Among 12 crystals of space group Cmmm, one with a volume per atom of 10.2 Å³ is wanted, to within 0.2 Å³. The volume per atom is obtained for each candidate in turn with PBEsol, using VASP.

The mean atomic mass of each candidate is already known and is listed below.

```json
[
  {"candidate": "SrMn2O3", "mean atomic mass (u)": 41},
  {"candidate": "Al4Ni3Ag", "mean atomic mass (u)": 49},
  {"candidate": "Fe2CoNi", "mean atomic mass (u)": 57},
  {"candidate": "CaZnCu4", "mean atomic mass (u)": 60},
  {"candidate": "MoSeO4", "mean atomic mass (u)": 40},
  {"candidate": "TiMo7", "mean atomic mass (u)": 90},
  {"candidate": "TaRuO4", "mean atomic mass (u)": 58},
  {"candidate": "HfSi3O8", "mean atomic mass (u)": 33},
  {"candidate": "ZnCu3F8", "mean atomic mass (u)": 34},
  {"candidate": "NbAl", "mean atomic mass (u)": 60},
  {"candidate": "Pt4SiGe", "mean atomic mass (u)": 147},
  {"candidate": "CrCu5", "mean atomic mass (u)": 62}
]
```

In earlier results for crystals of space group Cmmm, a larger volume per atom was mostly found where the mean atomic mass was higher. This relation, limited to crystals of space group Cmmm, is used to select candidates.

1. The search starts with HfSi3O8, which gives 9.0 Å³.
2. The result is below the target, which points to a crystal with a higher mean atomic mass. Al4Ni3Ag, whose mean atomic mass is 49 u, gives 12.7 Å³.
3. A straight line through the last two results puts the target at a mean atomic mass of about 38 u. Of the candidates left, MoSeO4 comes closest (40 u), and it gives 11.5 Å³.
4. Too high, so the search moves to a lower mean atomic mass. ZnCu3F8, at 34 u, yields 11.3 Å³.

The search ends here without a result. By the rule applied and the data gathered, the mean atomic mass of the wanted crystal ought to lie between 33 u and 34 u. No remaining candidate has a value in this window. The closest approach was 11.3 Å³, for ZnCu3F8.